Target elastic constant C11 121 GPa, tolerance 10 GPa, among 12 crystals that contain yttrium. Calculations one candidate at a time, PBEsol in VASP. Mean nearest-neighbour distance of each candidate, from earlier calculations:

```
candidate	structure	mean nearest-neighbour distance (Å)
LiYS2	R-3m	2.6921
YOs2Si2	I4/mmm	2.5385
YNi2P2	I4/mmm	2.3861
YCd3	Fm-3m	3.0546
GdY2N3	P-3m1	2.4362
YZnAgP2	P3m1	2.5410
Y2ScInN4	P4mm	2.2766
YScN2	P4/nmm	2.2396
Y2CuAgO4	P-6m2	2.0054
YSc2InN4	R-3m	2.2842
YSc2GaN4	R-3m	2.2388
YSc2AlN4	R-3m	2.2173
```

The choice of candidate relies on earlier results for crystals that contain yttrium, in which a larger mean nearest-neighbour distance mostly came with a lower elastic constant C11.

Run 1: Y2ScInN4. Result 336 GPa. Since the value is above the target, LiYS2 follows, with its larger mean nearest-neighbour distance of 2.6921 Å. It gives 120 GPa. This crystal meets the target within tolerance, found after two runs. End of search.